Finding the share of Tc replaced by Ni that gives Tc (fcc) a set mean nearest-neighbour distance

Using MACE-MPA-0 in MACE, we searched for the share of Tc replaced by Ni giving a mean nearest-neighbour distance of 2.679 Å for Tc (fcc), to within 0.010 Å. The available runs covered 0, 25, 50, 75 and 100 % and no other settings.

The first run, at 75 %, gave 2.567 Å. The value was below the target, and the direction was not yet known, so we tried 25 % next. This gave 2.673 Å. This met the target of 2.679 Å within the tolerance after two runs in total.